The question was which biaxial strain in the (001) plane brings the volume per atom of WMoO6 (P4mm) to 14.3 Å³, give or take 0.1 Å³. I answered it with PBEsol runs in VASP 6.6.1. We can only run it at -2, -1, 0, +1 and +2 %.

The first run, at 0 %, gave 13.9 Å³. We are too low at this point. It is known that stretching a crystal usually gives it more volume. That points to +1 %, which gives 14.1 Å³. Drawing a straight line through the last two points gives about +2.0 %. The closest I could run was +2 %, which gave 14.3 Å³. This lies within the tolerance of the target. The search took three runs.